# Selecting from crystals of space group P4/nmm that contain fluorine by volume per atom

The search covers 11 crystals of space group P4/nmm that contain fluorine. Sought: a volume per atom of 19.21 Å³ within 0.30 Å³, calculated with optB88-vdW in SIESTA, one candidate per run.

Known in advance for all candidates: the mean atomic mass.

| candidate | mean atomic mass (u) |
|---|---|
| BaBrF | 78.7 |
| CaHgBiF | 117.2 |
| CaZnBiF | 83.4 |
| CaMgBiF | 73.1 |
| BaClF | 63.9 |
| LaSF | 63.3 |
| CaCdPF | 50.6 |
| CdPbPF | 92.4 |
| CaClF | 31.5 |
| BaIF | 94.4 |
| CaCdBiF | 95.1 |

For crystals of space group P4/nmm that contain fluorine, mean atomic mass and volume per atom have mostly risen together in earlier results: a higher mean atomic mass, a larger volume per atom. Candidates are picked accordingly.

First candidate: CaMgBiF, with a volume per atom of 22.52 Å³.

Since the value is above the target, CaCdPF follows, with its lower mean atomic mass of 50.6 u. It gives 18.60 Å³.

A linear estimate through the last two points gives a mean atomic mass of about 54.1 u. Candidate LaSF (63.3 u) is nearest and gives 19.32 Å³.

The target was 19.21 Å³, and this crystal meets it. Search stopped after three runs.